The aim is to find, by calculation with PBE in GPAW 26.7.0, the share of S replaced by Se for which the mean nearest-neighbour distance of LiSbS2 (P2_1/m) equals 2.5561 Å within 0.0070 Å. Calculations are available at 0, 25, 50, 75 and 100 % and at no other settings.

Starting at 25 % gives a value of 2.5336 Å. Too low as it stands, the result leaves open which direction to take, so a second calculation follows at 50 %. It yields 2.5574 Å. That is close enough to the target of 2.5561 Å, so no further run is needed.